For Ta2Nb3WC3N3 (P31m), the share of Nb replaced by Mo is sought at which the lattice parameter a comes to 5.132 Å (within 0.005 Å). The runs use PBEsol in VASP 6.6.1. Only the settings 0, 33.3, 66.7 and 100 % are available for runs.

The search starts at 100 %, which gives 5.066 Å.

With the first run at the edge of the range already too low, the remaining candidates all lie on one side. The next is 33.3 %, with 5.134 Å.

This lies within the tolerance of the target, so no further run is needed. Total: two runs.